Goal: find the thickness of a film with (100) faces that gives TiSi (Cmmm) a mean nearest-neighbour distance of 2.6312 Å, to within 0.0020 Å. Each run is a PBEsol calculation in Quantum ESPRESSO. The available settings are 3.6, 5.4, 7.2 and 9 Å. No other settings can be run.

A first calculation at 9 Å returns 2.6128 Å. The first run used an end setting and gave a value that was too low. Only settings on one side remain. The next is 7.2 Å, which gives 2.6137 Å. The change was in the right direction but too small. A run further on, at 5.4 Å, gives 2.6312 Å. The result meets the tolerance. We stop here.